The search concerned 15 crystals that contain gallium. A band gap of 1.887 eV, with a tolerance of 0.080 eV, was to be found, and the candidates were calculated one at a time at the r2SCAN level with VASP. The geometries used were obtained from a preceding relaxation with PBEsol. The following table lists the candidates together with their known mean atomic mass.

```
candidate      structure  mean atomic mass (u)
Al2GaAs3            P3m1                 58.08
Zn3GaNi3As          Amm2                 64.61
Hf2GaPt             Pmmm                155.45
Ga3Os           P4_2/mnm                 99.85
YGaTl              P-62m                121.00
GaIn3P4             Pmmm                 67.26
Al5Ga3In2Sb10         Pm                 89.57
GaIn2SbP2           P3m1                 80.51
Ga3SbAsP            Imm2                 72.80
MgAlGa3CdS8          R3m                 44.95
Al2GaInN4           P2/m                 36.82
ScGaAsN             P3m1                 50.90
AlGaO3               R32                 28.94
Ga4AsP3               Cm                 55.84
Al2GaIn2As5          R3m                 72.79
```

Since, for crystals that contain gallium, a higher mean atomic mass has mostly been accompanied by a smaller band gap in earlier results, candidates are chosen with this in view.

1. The calculations began with ScGaAsN, whose band gap came out as 0.790 eV.
2. The value falls short of the target. Accordingly, AlGaO3, whose mean atomic mass is lower at 28.94 u, was calculated next and yielded 4.837 eV.
3. Drawing a straight line through the previous two results pointed to a mean atomic mass of about 44.95 u. Among those left, MgAlGa3CdS8 (44.95 u) was closest. Its result was 1.868 eV.

This crystal is therefore the one that was sought, and the search is ended.